Among 9 crystals that contain tin, I looked for one with a band gap of 1.05 eV (within 0.07 eV), calculating the candidates one after another with r2SCAN+rVV10 in VASP 6.6.1. The mean atomic mass is already known for every candidate and is listed below.

```
candidate         mean atomic mass (u)
CuPdSnBi (P3m1)                  124.4
SnO (Cmce)                        67.4
TiSnSeS3 (Pm)                     57.0
SnO2 (P4_2/nmc)                   50.2
SnO2 (Pa-3)                       50.2
SnPbF4 (C222_1)                   67.0
Ge5Sn3Se4S4 (Pm)                  72.7
SiSnTe (P4/nmm)                   91.5
TaSnTe4 (P2/m)                   135.0
```

Earlier results for crystals that contain tin show that those with a higher mean atomic mass mostly have a smaller band gap, which helps guide the choice of the next candidate.

First up is TaSnTe4, with a result of 0.00 eV. That is too low, so the next candidate should have a mean atomic mass that is lower: SiSnTe, with 91.5 u. It gives 0.00 eV. The result is too low, so a crystal whose mean atomic mass is lower comes next. That is SnO (67.4 u), which gives 1.57 eV. The last two results, joined by a straight line, suggest a mean atomic mass of about 75.4 u. That makes Ge5Sn3Se4S4 the next choice, with 72.7 u, and it returns 1.03 eV. This is the crystal we were looking for, so the search stops here.